## Locating a target electron affinity within films with (110) faces

The search concerns which of 8 films with (110) faces has an electron affinity of 4.490 eV to within 0.060 eV. Candidates are evaluated one by one using rev-vdW-DF2 in CP2K. Prior to these calculations, all structures were relaxed with PBEsol.

The following table lists the candidates together with their band gap, taken from earlier calculations.

```
candidate,crystal structure,film,band gap (eV)
HfSnS4(110),Imma,7.7 Å,0.875
ScCuSe2(110),I-42d,4.0 Å,1.722
GaCuSe2(110),I-42d,4.0 Å,1.786
MgSiN2(110),I-42d,6.5 Å,2.285
HfNiSi(110),half-Heusler,4.0 Å,0.211
GeS2(110),I-42d,9.8 Å,1.923
InAlN2(110),I-42d,6.6 Å,0.972
In2O3(110),C2/m,12.7 Å,0.922
```

Candidates are selected on the basis that, for films with (110) faces, earlier results mostly link a larger band gap with a smaller electron affinity. The search begins with GeS2(110), for which an electron affinity of 4.427 eV is calculated. Since this result is too low, a crystal with a smaller band gap is selected next: GaCuSe2(110), with 1.786 eV, which gives 3.877 eV. Contrary to expectation, the result for GaCuSe2(110) departs further from the target. The band gap thus provides only a partial guide, and the search goes on. As the result is too low, InAlN2(110) is calculated next, its band gap of 0.972 eV being smaller. It yields 4.468 eV. This crystal is therefore the one sought, and the search was ended after three runs.